Here we search for the biaxial strain in the (001) plane at which the minimum direct gap of TiO2 (I4_1/amd) equals 2.51 eV to within 0.02 eV, using PBE in SIESTA. We can only run the calculation at -3, -1.5, 0, +1.5 and +3 %.

To begin with, we calculate at 0 % and get 2.39 eV.
This is below the target, and one point is not enough to show which way to move. A second run at -1.5 % gives 2.50 eV.
That is inside the tolerance for a target of 2.51 eV, so we stop after two runs.